The objective was a density of 3.963 g/cm³ (tolerance 0.010 g/cm³) for MgTiO3 (R-3), adjusted through the pressure. Runs were done in VASP 6.6.1 with PBEsol. The calculations could be set up at 0, 2.5, 5 and 10 GPa and at no other settings.

A first calculation at 0 GPa returned 3.913 g/cm³. The last result was too low. The next setting, 5 GPa, was chosen on the side indicated by the fact that pressure raises the density. It gave 4.021 g/cm³. A straight line through the last two runs reached the target at about 2.3 GPa. The nearest available setting was 2.5 GPa, which gave 3.968 g/cm³. This satisfied the target value, 3.963 g/cm³, within the tolerance. The search was stopped after three runs.